Determination of the share of Al replaced by B that yields a target lattice parameter a in AlGaAsN (P3m1)

For AlGaAsN (P3m1), the share of Al replaced by B is sought at which the lattice parameter a comes to 3.371 Å, with a tolerance of 0.010 Å. The runs are PBEsol calculations performed in Quantum ESPRESSO. Within the present scheme, calculations are possible exclusively at 0, 25, 75 and 100 %.

At 0 %, the first calculation yields 3.562 Å. The search began at an extreme of the available settings. The value obtained there was too high, which leaves only settings on one side. Of these, 75 % is taken next and gives 3.366 Å. The result is within the tolerance, so the search is complete after two runs. From interpolation between the calculated points, a value of exactly 3.371 Å corresponds to about 73.1 %.